At which biaxial strain in the (0001) plane does NbMoTeSe3 (P3m1) have a volume per atom of 22.073 Å³? A deviation of up to 0.060 Å³ is accepted. The search uses r2SCAN+D3(BJ) calculations run in VASP. Runs are possible only at the following settings: -1, 0, +1 and +2 %.

Run 1: 0 %. Result: 22.454 Å³. Status: the value is too high. Known relation: stretching a crystal usually gives it more volume. Next setting: -1 %. Result: 22.089 Å³. The condition is fulfilled. No further runs are needed.